We want to find, among 13 crystals of space group C222, one with a formation energy of -0.533 eV/atom (within 0.020 eV/atom). Each candidate is calculated in turn using PBE in GPAW 26.7.0. For each candidate we already have the mean nearest-neighbour distance from earlier calculations:

```
candidate    mean nearest-neighbour distance (Å)
Zn3Te2Se                                    2.62
AuHgPb8                                     3.01
CuPdSn8                                     2.81
In8AuPd                                     2.82
Ta2MoSi6                                    2.57
HfTi2VSi8                                   2.53
BaCaAl2Ga6                                  2.78
Cr2MoGe6                                    2.59
In2SbP                                      2.81
Al3As2P                                     2.43
Nb2WGe6                                     2.66
TiTa2Si4Ge2                                 2.60
AuPdSn8                                     2.84
```

Earlier results show that, for crystals of space group C222, those with a larger mean nearest-neighbour distance mostly have a higher formation energy. The choice of candidates follows this.

For the first calculation I took TiTa2Si4Ge2. The result is -0.438 eV/atom. That is too high, so the next candidate should have a smaller mean nearest-neighbour distance: HfTi2VSi8, with 2.53 Å. It gives -0.503 eV/atom. Since the result is too high, I moved to a crystal with a smaller mean nearest-neighbour distance, namely Al3As2P (2.43 Å), which gives -0.531 eV/atom. That does it: Al3As2P gives -0.531 eV/atom, close enough to -0.533 eV/atom. The search took three runs.